**A target ionisation energy: choosing among films with (11-20) faces**

Here the search runs over crystals, not settings: 12 films with (11-20) faces, each calculated in turn with PBE in VASP, until one has an ionisation energy of 6.304 eV within 0.080 eV. The crystal structures were relaxed beforehand with another method, r2SCAN.

We start from the band gap values of the candidates, which come from earlier calculations:

\begin{tabular}{lrrr}
\hline
candidate & crystal structure & film & band gap (eV) \\
\hline
Zr2HfS6(11-20) & P-3m1 & 4.7 Å & 0.389 \\
Al2PN(11-20) & P3m1 & 5.2 Å & 1.440 \\
ScAlO3(11-20) & R3c & 7.6 Å & 3.716 \\
MgCdSeS(11-20) & P3m1 & 4.2 Å & 2.790 \\
CdZnS2(11-20) & R3m & 5.9 Å & 2.037 \\
GeSnTeSe(11-20) & R3m & 8.4 Å & 0.785 \\
Si3Ge2Sn(11-20) & P3m1 & 8.1 Å, H-capped & 1.210 \\
InP(11-20) & wurtzite & 8.3 Å & 1.498 \\
CdHClO(11-20) & P6\_3mc & 9.1 Å & 2.928 \\
KClO3(11-20) & R3m & 11.4 Å & 5.380 \\
AlGaIn3Sb5(11-20) & R3m & 4.5 Å & 1.146 \\
BaNa2S2(11-20) & P-3m1 & 13.6 Å & 2.485 \\
\hline
\end{tabular}

Earlier results show a rule for films with (11-20) faces: if the band gap is larger, the ionisation energy is mostly higher too. The choice follows this rule. Candidate one is Al2PN(11-20), and its ionisation energy is 5.361 eV. Since the value is too low, the next candidate has a larger band gap: CdHClO(11-20) with 2.928 eV, giving 6.966 eV. From the last two results, a linear estimate gives a band gap of about 2.314 eV. We take BaNa2S2(11-20), the nearest remaining crystal at 2.485 eV, and get 4.375 eV. Fitting a straight line to the last two points suggests a band gap of about 2.815 eV. The candidate closest to that is MgCdSeS(11-20) (2.790 eV): 6.329 eV. This is the crystal we were looking for.